### Screening crystals of space group Cm by formation energy

Using SevenNet-l3i5+D3(BJ) in SevenNet 0.13.0, I calculate the formation energy of 10 crystals of space group Cm one at a time until one gives -0.60 eV/atom within 0.06 eV/atom.

I already have the mean atomic mass for every candidate, as listed here.

| candidate | mean atomic mass (u) |
|---|---|
| GaIn5Se6 | 93.14 |
| SiGe2P3 | 44.38 |
| Sc2AlGaS6 | 37.90 |
| Ga6TeSe2S3 | 66.67 |
| KPH2SO3 | 19.02 |
| Mg3Zn2CdTe6 | 90.14 |
| SnSeS | 76.58 |
| AlGaIn2O6 | 42.23 |
| Y2HfTiO7 | 46.92 |
| Mg8TeSeS6 | 37.09 |

Among crystals of space group Cm, those with a higher mean atomic mass have mostly shown a higher formation energy in earlier results. I relied on this when selecting candidates.

Starting with GaIn5Se6, I obtain a formation energy of -0.49 eV/atom. The result is too high. I move to a lower mean atomic mass and try Mg3Zn2CdTe6 (90.14 u), which gives -0.59 eV/atom. This is the crystal I was looking for.